# A search among crystals of space group Cmmm for a prescribed bulk modulus

Using UPET at the PET-MAD-S 1.6 level, we calculate the bulk modulus of 8 crystals of space group Cmmm one at a time until a value of 234 GPa, within 7 GPa, is found. The table below gives the volume per atom of each candidate, taken from previous calculations.

```json
[
  {"candidate": "HfTaMo4", "volume per atom (Å³)": 16.868},
  {"candidate": "Ti3CN2", "volume per atom (Å³)": 9.772},
  {"candidate": "TiTaMo4", "volume per atom (Å³)": 16.191},
  {"candidate": "TiNbAl6", "volume per atom (Å³)": 15.668},
  {"candidate": "Zn6Te5Se", "volume per atom (Å³)": 22.844},
  {"candidate": "K2YTe2F", "volume per atom (Å³)": 31.233},
  {"candidate": "ZrHf2NbN4", "volume per atom (Å³)": 11.559},
  {"candidate": "RuWO4", "volume per atom (Å³)": 10.887}
]
```

In the case of crystals of space group Cmmm, earlier work shows that a larger volume per atom is largely associated with a lower bulk modulus, and the search is steered accordingly.

K2YTe2F is calculated first and gives 36 GPa. With the value too low, a smaller volume per atom is sought, and TiNbAl6 (15.668 Å³) is selected. It returns 110 GPa. The result is below the target, so Ti3CN2, with a smaller volume per atom of 9.772 Å³, is calculated next and gives 252 GPa. The last two results, joined by a straight line, point to a volume per atom of about 10.519 Å³. Among the candidates left, RuWO4 is nearest, with 10.887 Å³, and gives 234 GPa. The result agrees with 234 GPa within the tolerance, so this crystal is the one sought.